At what biaxial strain in the (10-10) plane does the density of NbN (NiAs type) reach 8.50 g/cm³, to within 0.02 g/cm³? We answer this with calculations using PET-OMAD-S in UPET. In this exercise the calculations can be carried out only at the settings -3, -2, -1 and 0 %, so the answer must be chosen from among these values.

Our first run is made at -3 %, and it gives 8.81 g/cm³. So far the value is too high. Since stretching a crystal usually lowers its density, the next setting should lie on the side that corrects this, and we therefore try -1 %, which gives 8.60 g/cm³. If the last two results are joined by a straight line, the target falls at about 0.0 %. We calculate at 0 %, the available setting nearest to it, and get 8.49 g/cm³. The result is within the tolerance of the target, so we stop here, having made three runs.

The following table brings the runs together in the order in which they were made, so the steps of the exercise can be followed at a glance.

| strain (%) | density (g/cm³) |
|---|---|
| -3 | 8.81 |
| -1 | 8.60 |
| 0 | 8.49 |